# Finding the biaxial strain in the (001) plane that gives GeO2 (rutile) the wanted maximum zone-centre phonon frequency without LO shift

For GeO2 (rutile), we look for the biaxial strain in the (001) plane at which the maximum zone-centre phonon frequency without LO shift comes to 804.48 cm⁻¹, allowing 2.00 cm⁻¹ either way. We use PBE+D3(BJ)-ATM in the unnamed code for each calculation. We can only run the calculations at the following settings: -1, -0.5, 0, +0.5 and +1 %. Values in between are not available.

Our first run is at +1 %. It gives 787.88 cm⁻¹. Here is what we know so far: the first run used the end of the range, and its value is too low. The remaining settings all lie on one side of it. Trying +0.5 % next, we get 796.38 cm⁻¹. A straight line through the last two runs reaches the target at about +0.02 %. The nearest setting available is 0 %, and it gives 805.23 cm⁻¹. This falls within the tolerance, so the search is finished.

To sum up, this table shows each run we made, in the same order as in the text.

| strain (%) | max. phonon at Γ, no LO shift (cm⁻¹) |
|---|---|
| 1 | 787.88 |
| 0.5 | 796.38 |
| 0 | 805.23 |